My aim is a crystal among 13 crystals of space group P4/mmm that contain oxygen with a Debye temperature of 574.9 K, give or take 8.0 K. I run SevenNet-0 calculations in SevenNet for one candidate after another. The candidates are listed below with their known values of mean atomic mass.

| candidate | mean atomic mass (u) |
|---|---|
| BaSrRu2O6 | 52.31 |
| KLaZr2O6 | 45.64 |
| Ba2Zr3PbO9 | 59.97 |
| BaZrAl2O6 | 37.85 |
| Ba3Zr2NbO9 | 55.42 |
| WMoO6 | 46.97 |
| Ba2ZrPbO6 | 66.91 |
| HfWO4 | 71.05 |
| W3MoO12 | 52.47 |
| BaSrPb2O6 | 73.53 |
| La3Al2FeO9 | 44.70 |
| BaGe2PbO6 | 58.58 |
| SrCaHf2O6 | 58.07 |

For crystals of space group P4/mmm that contain oxygen, the Debye temperature is mostly lower where the mean atomic mass is higher, according to earlier results. This guided my choice.

I started with Ba3Zr2NbO9. Its Debye temperature comes out as 485.6 K. The value is below the target. I therefore chose KLaZr2O6, with its lower mean atomic mass of 45.64 u, and got 526.4 K. Since the result is too low, I moved to BaZrAl2O6, whose mean atomic mass is lower at 37.85 u. The result is 608.1 K. Drawing a straight line through the two latest results suggests a mean atomic mass of roughly 41.02 u. The closest remaining crystal is La3Al2FeO9, at 44.70 u, which yields 572.8 K. I therefore ended the search here, since this is the crystal I set out to find.